Crystals that contain niobium: looking for a given formation energy

We are looking for a crystal among 14 crystals that contain niobium whose formation energy is -0.53 eV/atom, give or take 0.10 eV/atom. Each candidate is calculated separately with PBEsol in the unnamed plane-wave code.

The table below lists the mean nearest-neighbour distance of each candidate, taken from earlier calculations.

| candidate | structure | mean nearest-neighbour distance (Å) |
|---|---|---|
| ZrNb2CN2 | P3m1 | 2.2143 |
| Nb2O5 | Cmmm | 1.9304 |
| TiNbSi3Ge | C2 | 2.5535 |
| Ba2HfNbO6 | P4/mmm | 2.2173 |
| NbAl6W | Cmmm | 2.6872 |
| ScNbRu2 | Heusler | 2.7238 |
| Ta2NbN3 | P-62m | 2.0827 |
| Sr2ScNbO6 | Fm-3m | 2.1559 |
| NbVC | I-4m2 | 2.0237 |
| Ta3NbP4 | C2 | 2.5117 |
| TiTaNb2 | Heusler | 2.8187 |
| NbAl6Mo | Cmmm | 2.6658 |
| ZrTi2NbN4 | R3m | 2.1507 |
| Nb2W | I4/mmm | 2.7729 |

The choice is guided by what earlier results show for crystals that contain niobium: where the mean nearest-neighbour distance is larger, the formation energy is mostly higher as well.

We start with Sr2ScNbO6, which gives -3.20 eV/atom.

Too low. We pick Nb2W, whose mean nearest-neighbour distance is larger at 2.7729 Å, and obtain -0.04 eV/atom.

A linear estimate from the last two results points to a mean nearest-neighbour distance of roughly 2.6772 Å. The closest candidate left is NbAl6W, at 2.6872 Å, which gives -0.27 eV/atom.

The last two results give a linear estimate of about 2.5903 Å for the mean nearest-neighbour distance. Of the crystals still left, TiNbSi3Ge is closest at 2.5535 Å. Its result is -0.61 eV/atom.

With this result, the crystal we were after has been found.